The question is which biaxial strain in the (11-20) plane brings the density of Zn2CdTeS2 (P3m1) to 5.05 g/cm³, within 0.01 g/cm³. Each run uses Stillinger-Weber in LAMMPS. The search is limited to runs at -1, -0.5, 0, +0.5 and +1 %.

Run one: 0 %, with 4.99 g/cm³. So far the result is too low, and stretching a crystal usually lowers its density. The search therefore moves to −0.5 %: 5.02 g/cm³. A linear estimate from the last two runs puts the target near −1.00 %. The closest setting, −1 %, yields 5.05 g/cm³. The run at −1 % lands within tolerance: 5.05 g/cm³. Total: three runs.

Run log, in the order the calculations were made:

| strain (%) | density (g/cm³) |
|---|---|
| 0 | 4.99 |
| −0.5 | 5.02 |
| −1 | 5.05 |